For ZrNbPb2O6 (P4mm), the mean nearest-neighbour distance should be 2.082 Å, within 0.001 Å. Which biaxial strain in the (001) plane gives this? r2SCAN calculations in VASP 6.6.1 are used to find out. The available settings are -1.2, 0, +1.2 and +2.4 %, and no others.

First run: 0 %. Result: 2.090 Å. The result is too high. Recall that stretching a crystal usually moves its atoms apart. We therefore try -1.2 % and get 2.081 Å. The value lies within the tolerance, so we stop.